## Adjusting pressure to reach a chosen bulk modulus in Cu (fcc)

Target: a bulk modulus of 195.38 GPa for Cu (fcc), within 2.00 GPa. To get there, the pressure is changed and each run is calculated in VASP with PBEsol. Runs can be done only at 0, 1.5, 3 and 6 GPa.

Beginning with 0 GPa, the value comes out at 164.55 GPa. First run used the outermost setting, and the value was too low. That leaves settings on one side only. Next: 1.5 GPa, which gives 172.05 GPa.

The last two runs, joined by a straight line, put the target near 6.2 GPa. Next is 6 GPa, the nearest available, with 194.65 GPa. That is within the tolerance of the target, so the search stops here.